**The Debye temperature of crystals that contain indium and the selection of a candidate**

Which of 11 crystals that contain indium has a Debye temperature of 309 K, within 8 K, is settled here by calculating the candidates one after another with PET-MAD-S 1.6 in UPET 0.3.1.

Each candidate's mean atomic mass is known in advance, as the following table shows.

```
candidate             mean atomic mass (u)
MgAlInTe2S2 (C2)                     69.35
Mg10Al3In (Cm)                       31.34
GaIn2Cu3Se3S3 (P31m)                 68.59
InSb (R-3m)                         118.29
InAs (NiAs type)                     94.87
YSc2InP4 (I4/mmm)                    52.19
InAuPtSn (P3m1)                     156.40
GaIn3As4 (P-43m)                     89.23
AlGaIn3As2P3 (Cm)                    68.39
GaIn4Sb3P2 (Cm)                      95.62
InAg6Bi (Pmm2)                      121.38
```

The choice of the next candidate draws on earlier results for crystals that contain indium: there, a higher mean atomic mass mostly accompanies a lower Debye temperature.

The first candidate is InAuPtSn, with a Debye temperature of 181 K.

Next comes GaIn4Sb3P2, chosen for its lower mean atomic mass of 95.62 u because the last result was too low, and it yields 234 K.

Too low a result points to a lower mean atomic mass, and AlGaIn3As2P3, at 68.39 u, is calculated next, yielding 311 K.

Here the tolerance is met, and this crystal is the one that was looked for.